### Search for the biaxial strain in the (001) plane that gives SrCa2F6 (I4/mmm) the wanted birefringence

At which biaxial strain in the (001) plane does the birefringence of SrCa2F6 (I4/mmm) reach 0.008, within 0.001? This was determined with PBE calculations in the unnamed code. Only the settings -2, -1, 0, +1 and +2 % were accessible in the calculations.

Starting at +1 %, the calculation yields -0.004. One value that is too low does not indicate how the setting should change, so +2 % is tried next and gives -0.009.

The linear estimate based on the last two runs is about -1.4 %. Running at the nearest available setting, -1 %, yields 0.008. This lies within the tolerance, so the search ends here.

The table below collects every run from the preceding text, in the order of execution.

```
strain (%),"birefringence, extraordinary less ordinary index"
1,-0.004
2,-0.009
-1,0.008
```